# Finding the thickness of a film with (0001) faces that gives Mg (hcp) the wanted work function

We want to find the thickness of a film with (0001) faces at which Mg (hcp) has a work function of 3.799 eV, within 0.009 eV. The runs are done with PBEsol in Quantum ESPRESSO 7.5. Keep in mind that calculations are available only at 7.7, 10.3, 12.8 and 15.4 Å, so the answer has to be one of these settings.

The first run, at 7.7 Å, gives 3.890 eV. Result of the first run, at an extreme setting: too high. Settings on one side are therefore excluded, and 10.3 Å is run next. It gives 3.800 eV. The target is met within the tolerance, and the search is complete.